The task is to find the share of S replaced by Se at which BiSbS3 (single layer) has a formation energy of -0.336 eV/atom. A deviation of 0.002 eV/atom is allowed. Each run is a calculation with SevenNet-0, done in SevenNet 0.13.0. The allowed settings are 0, 33.3, 55.6, 88.9 and 100 %. We cannot run a calculation at any other setting.

At 0 %, the first calculation gives -0.293 eV/atom. Step 2. The value from the first run is too high. That run used an end setting, so all remaining settings lie on one side of it. We take 55.6 % next. The result is -0.319 eV/atom. Fit a straight line to the last two points. The target falls at about 92 %. So the next run is at 88.9 %. It gives -0.336 eV/atom. That is within the tolerance, and no further run is needed.